Target: a volume per atom of 10.693 Å³ for NaLiFe2F6 (Amm2), within 0.005 Å³. The setting varied is strain along [100] under uniaxial stress, and the volume per atom is calculated with PBEsol using VASP. Only the following settings can be checked: -1, -0.5, 0, +0.5 and +1 %.

A first calculation at 0 % returns 10.667 Å³. Current result: too low. It is known that stretching a crystal usually gives it more volume. That points to +0.5 %, which gives 10.683 Å³.

Drawing a straight line through the last two results puts the target near +0.81 %. At +1 %, the nearest setting available, the result is 10.708 Å³. Result of the search: no setting found. The target, 10.693 Å³, falls between the values for the neighbouring settings +0.5 % and +1 %, and neither is close enough. +0.5 % is nearer, at 10.683 Å³. Interpolating linearly, the target would be reached at about +0.70 %.